# Search for a target Young's modulus in a set of crystals that contain magnesium

This brief records a search among 11 crystals that contain magnesium for a Young's modulus of 62 GPa (tolerance 6 GPa). Each candidate is calculated in turn with the unnamed plane-wave code at the PBEsol level. The table below lists the volume per atom of each candidate, taken from previous calculations.

```json
[
  {"candidate": "MgBiSbO6", "structure": "P4_2nm", "volume per atom (Å³)": 12.06},
  {"candidate": "MgNi2Te3", "structure": "P6_322", "volume per atom (Å³)": 20.14},
  {"candidate": "Mg2AsI", "structure": "P3m1", "volume per atom (Å³)": 31.24},
  {"candidate": "Mg2Cd3S5", "structure": "I-4m2", "volume per atom (Å³)": 23.81},
  {"candidate": "MgZnCd2S4", "structure": "P3m1", "volume per atom (Å³)": 22.76},
  {"candidate": "Mg3ZnAg2", "structure": "P6_3/mmc", "volume per atom (Å³)": 18.62},
  {"candidate": "CaMgGaAgSe4", "structure": "I-4", "volume per atom (Å³)": 27.06},
  {"candidate": "MgCdSeS", "structure": "Pmm2", "volume per atom (Å³)": 25.28},
  {"candidate": "Mg2Zn2SiSnO8", "structure": "Imm2", "volume per atom (Å³)": 10.53},
  {"candidate": "MgZnSe2", "structure": "Pmc2_1", "volume per atom (Å³)": 24.24},
  {"candidate": "Mg2Cd4SeS5", "structure": "P3m1", "volume per atom (Å³)": 24.53}
]
```

The selection is guided by a trend seen in earlier results for crystals that contain magnesium: those with a larger volume per atom tend to have a lower Young's modulus.

For the first candidate, Mg2Cd3S5, the Young's modulus comes out as 48 GPa. Since the value falls short of the target, the next candidate has a smaller volume per atom. This is MgZnCd2S4 (22.76 Å³), which yields 53 GPa. Being too low, the last result points to a smaller volume per atom. MgNi2Te3, with 20.14 Å³, is calculated next and gives 64 GPa. This crystal therefore meets the requirement, and the search concludes after three runs.